Finding the right pressure for a target lattice parameter a of GaInSb2 (P3m1)

For GaInSb2 (P3m1), which pressure brings the lattice parameter a to 4.508 Å, give or take 0.004 Å? We find out by running PBE in GPAW 26.7.0. Keep in mind that the runs are limited to 0, 0.5, 1 and 2 GPa.

A first run at 0 GPa comes out at 4.519 Å. We are too high at the moment. Recall that pressure usually shortens the lattice parameters. Following that, we try 0.5 GPa next, which gives 4.500 Å. Neither 0 GPa nor 0.5 GPa gives a result within the tolerance, although the target of 4.508 Å lies between them. Of the two, 0.5 GPa comes closest with 4.500 Å. Drawing a straight line between the two results, we would reach the target at about 0.29 GPa.